Question: at what biaxial strain in the (001) plane is the density of RuSb2 (Pnnm) equal to 8.85 g/cm³, within 0.03 g/cm³? Method: PET-MAD-S 1.6+D3(BJ) calculations with UPET 0.3.1. Only the settings -2.4, -1.2, 0, +1.2 and +2.4 % are available for runs.

At +2.4 %, the first result is 8.67 g/cm³. The current value is too low. Since stretching a crystal usually lowers its density, we choose 0 %, and the result is 9.00 g/cm³.

From the last two runs, a linear estimate puts the target at about +1.1 %. At +1.2 %, the nearest available setting, the result is 8.83 g/cm³. The result is within the tolerance, so no more runs are needed. The search took three runs.